Which of 11 crystals of three elements has a density of 10.095 g/cm³, within 0.300 g/cm³? We calculate the density with PBEsol in Quantum ESPRESSO, one candidate at a time.

The table below gives the mean atomic mass of all candidates. These values are known beforehand.

```
candidate        mean atomic mass (u)
Al7InN8 (P-3m1)                    26
Ga2PN (P-3m1)                      46
AlBN2 (R-3m)                       16
LaTeF (P4/nmm)                     95
Pd4BC (I422)                       75
MgSiN2 (R3m)                       20
ZnSiO3 (Ibam)                      28
AgBiF4 (Pmn2_1)                    65
Pd4SiGe (P-6m2)                    88
TiTaC2 (P2/m)                      63
Ga4As3P (P-43m)                    67
```

Earlier results for crystals of three elements show that a higher mean atomic mass mostly goes with a higher density. This guides the choice. The first candidate is ZnSiO3. Its density comes out at 3.351 g/cm³. Since the result is too low, we choose a crystal with a higher mean atomic mass. This is Pd4SiGe, at 88 u. Its result is 10.232 g/cm³. That matches the target. The search stops here.